### PbTiO3 (P4mm): strain along [110] under uniaxial stress required for a specified minimum direct gap

For PbTiO3 (P4mm), the strain along [110] under uniaxial stress is varied until the minimum direct gap reaches 3.19 eV within 0.02 eV. All runs use r2SCAN in VASP 6.6.1. Calculations can be performed at -1.6, -0.8, 0, +0.8 and +1.6 % only.

The first run, at 0 %, gives 2.94 eV. The result lies below the target. To find the direction, a second run at +1.6 % is needed, and it gives 2.60 eV. The result moved away from the target, so the search turns to -1.6 %, on the other side. It gives 3.23 eV. The target lies between the results at -1.6 % and 0 %, so the next run is at -0.8 %, between them. It gives 3.12 eV. Between -1.6 % and -0.8 % the result passes the target of 3.19 eV, but both values stay outside the tolerance and no further setting is available. The best result is 3.23 eV, at -1.6 %. A straight line through the two results reaches the target at about -1.31 %.